Search over biaxial strain in the (001) plane for a chosen volume per atom of HfNb2Pb3O9 (Cmmm)

The target is a volume per atom of 14.044 Å³ for HfNb2Pb3O9 (Cmmm), with a tolerance of 0.040 Å³. The setting varied is the biaxial strain in the (001) plane. Each run uses r2SCAN in VASP. Calculations are available only at -2.4, -1.2, 0, +1.2 and +2.4 %.

Run 1 is at 0 % and gives 13.573 Å³. A result that is too low calls for a change of setting. The change is chosen because stretching a crystal usually gives it more volume. +2.4 % is taken next. It yields 14.032 Å³. The target of 14.044 Å³ is reached within the tolerance. The search ends after two runs.